# Crystals of three elements screened for a given minimum direct gap

Which of 13 crystals of three elements has a minimum direct gap of 5.3 eV, within 0.2 eV? Candidates were calculated one at a time with mBJ in VASP. Relaxation of the structures had been done with r2SCAN, ahead of the calculations listed here.

For all candidates the mean atomic mass was known in advance:

| candidate | mean atomic mass (u) |
|---|---|
| BaCu2O2 (I4_1/amd) | 59.3 |
| MgTiO3 (C2/m) | 24.0 |
| MgHg2O3 (P3m1) | 78.9 |
| Lu2H2C (I-4m2) | 72.8 |
| NaAg7O4 (R-3m) | 70.2 |
| Hf2GeO6 (Immm) | 58.4 |
| CsCuO (I4/mmm) | 70.8 |
| VCu3S4 (I-42m) | 46.2 |
| LiScO2 (I4_1/amd) | 21.0 |
| CaWS4 (I4_1/a) | 58.7 |
| Na4HgSb2 (R-3m) | 76.6 |
| GaIn3Se4 (I-42m) | 91.3 |
| Hf3GeO8 (P-43m) | 61.3 |

The candidates were ordered using earlier results for crystals of three elements: in those, a higher mean atomic mass mostly meant a smaller minimum direct gap.

The calculation for BaCu2O2, taken first, gave 1.6 eV. Since the value fell short of the target, MgTiO3, with its lower mean atomic mass of 24.0 u, was taken next, giving 4.7 eV. This was too low, so a crystal with a lower mean atomic mass came next: LiScO2, whose mean atomic mass was 21.0 u. It gave 5.3 eV. Its result matched 5.3 eV within the tolerance, which made it the crystal looked for.